## ScN (rock salt): setting the volume per atom by way of the share of Sc replaced by Y

Here the task is to find which share of Sc replaced by Y gives ScN (rock salt) a volume per atom of 14.05 Å³, within 0.20 Å³, and PBE calculations in VASP do the work. What we have to work with is a fixed set of settings, namely 0, 25, 50, 75 and 100 %.

First we try 100 %. That gives 14.75 Å³. The first run lay at the limit of the available settings, and its value is too high. Of the settings left, 75 % is taken next. The result is 14.02 Å³. That does it: at 75 % we get 14.02 Å³, which meets the target of 14.05 Å³, after two runs. Interpolated between the runs, the setting for exactly 14.05 Å³ would be about 76.0 %.